# Determination of the share of Zr replaced by Hf that yields a prescribed density in ZrO2 (P2_1/c)

Calculations with PBE in the unnamed code are used to find the share of Zr replaced by Hf for which ZrO2 (P2_1/c) attains a density of 6.75 g/cm³, to within 0.20 g/cm³. The settings considered here are restricted to 0, 25, 50, 75 and 100 %.

The search is begun at 50 %, where 7.75 g/cm³ is found. As the value lies above the target and one run alone does not indicate the trend, 0 % is tried next, giving 5.67 g/cm³. From a straight line through the two most recent results, the target is expected at about 26 %. The run is made at 25 %, the nearest available setting, and gives 6.71 g/cm³. This lies within the tolerance, and the search was concluded after three runs.

The calculations are summarised below in the order of their execution.

| share replaced (%) | density (g/cm³) |
|---|---|
| 50 | 7.75 |
| 0 | 5.67 |
| 25 | 6.71 |